# Finding the biaxial strain in the (0001) plane that gives ScAlGa2O6 (R3) its target mean nearest-neighbour distance

At which biaxial strain in the (0001) plane does the mean nearest-neighbour distance of ScAlGa2O6 (R3) hit 1.923 Å, within 0.003 Å? We find out by running PBE calculations in VASP 6.6.1. Keep in mind that the calculations can only be done at -3, -1.5, 0, +1.5 and +3 %.

The first run, at 0 %, gives 1.939 Å. So far the result is too high. We know that stretching a crystal usually moves its atoms apart, so that points to −3 % as the next setting. It gives 1.910 Å.

A linear estimate from the last two points puts the target near −1.7 %, so we run the closest setting, −1.5 %, and get 1.924 Å. The search ends here, since this is within the tolerance. Total: three runs.